## Finding a crystal with a required density among crystals of two elements

Our question is which of 10 crystals of two elements has a density equal to 3.98 g/cm³, within a tolerance of 0.40 g/cm³. We answer it by calculating one candidate at a time, with PBE in the unnamed code.

Before we begin, we collect the known values of mean atomic mass for all candidates in a table.

```
candidate       mean atomic mass (u)
TaH (P4/mmm)                      91
SiC7 (P1)                         14
Ta2Ga (I4/mmm)                   144
BeTe6 (P-4m2)                    111
TaN (P6_3/mmc)                    97
Zr3H (Im-3m)                      69
GaCo (Fd-3m)                      64
HgH (P6/mmm)                     101
Y2W (Pnnm)                       121
WC4 (P6/mmm)                      46
```

To choose among the candidates, we can draw on earlier results for crystals of two elements. In these, crystals with a higher mean atomic mass mostly have a higher density.

A first calculation is made for GaCo. The result is 8.46 g/cm³. Because this is too high, the next run is for SiC7, a crystal with a lower mean atomic mass (14 u). It yields 3.37 g/cm³. The result falls short of the target. Following the rule of thumb, we move to a higher mean atomic mass and calculate WC4, whose mean atomic mass is 46 u. The result is 5.03 g/cm³. In summary, the search closes without a result. The results so far and the guiding rule point to a mean atomic mass between 14 u and 46 u, but no untried candidate lies in that range. Across three runs, the closest value was 3.37 g/cm³, obtained for SiC7.